For GaIn3Sb2As2 (Pmm2), we vary the share of In replaced by Al until the mean nearest-neighbour distance matches 2.542 Å within 0.005 Å. All runs use PBE+D3(BJ) in SIESTA. The available settings are limited to 0, 33.3, 66.7 and 100 %.

A first run at 66.7 % gives a value of 2.566 Å. Since one run alone does not reveal the direction and the value is too high, we try 0 % next and obtain 2.648 Å.

The last two runs define a straight line that meets the target at about 86 %. We therefore calculate at 100 %, the nearest option, which gives 2.540 Å. This satisfies the tolerance, and the search concludes.